Which biaxial strain in the (010) plane gives PtIrSiGe (Pm) an in-plane stress of 1.9 GPa, within 0.4 GPa? Runs with rev-vdW-DF2 in CP2K settle it. The available settings are -1.5, -0.75, +0.75 and +1.5 %, and no others can be run.

At -1.5 % the result is -4.8 GPa.

The current value is too low. It is known that more stretching needs more tensile stress. This points to -0.75 %, and the run there gives -2.3 GPa.

A straight line through the two latest runs points to about +0.51 %. The run at +0.75 %, closest to it, gives 2.1 GPa.

The target is met at +0.75 %, with 2.1 GPa.